Finding the right pressure for a chosen mean nearest-neighbour distance in NbW2Mo (Pm)

At which pressure does the mean nearest-neighbour distance of NbW2Mo (Pm) reach 2.755 Å, within 0.001 Å? Calculations with MACE-MPA-0 in MACE 0.3.16 can answer this. Runs were possible at a fixed set of settings only. These were 0, 2, 4 and 6 GPa.

At 4 GPa, the calculation gives 2.750 Å.

The current value is too low. Here the physics helps, since pressure usually brings the atoms closer together. The next setting is therefore 0 GPa. It gives 2.760 Å.

A linear estimate from the last two results points to about 2.0 GPa. We run the closest setting, 2 GPa, and get 2.755 Å.

That is within the tolerance, and the search ends.